# Finding the share of Se replaced by Te that gives ZrSnSe3S (single layer) a chosen formation energy

Here the share of Se replaced by Te serves as the setting to be tuned. The goal is a formation energy of −0.8487 eV/atom for ZrSnSe3S (single layer), within 0.0100 eV/atom, as calculated with SevenNet-l3i5 in SevenNet 0.13.0. Each calculation must use one of the settings 0, 33.3, 66.7 and 100 %. Settings outside this list are not available.

A first calculation is made at 33.3 %. It yields −0.7897 eV/atom. The result lies above the target. To find the direction, a second run follows at 66.7 %, giving −0.6733 eV/atom.

The result moved away from the target. The search therefore turns to 0 %, on the opposite side, which gives −0.8520 eV/atom. The target was −0.8487 eV/atom, and this result lies within the tolerance. The search therefore ends.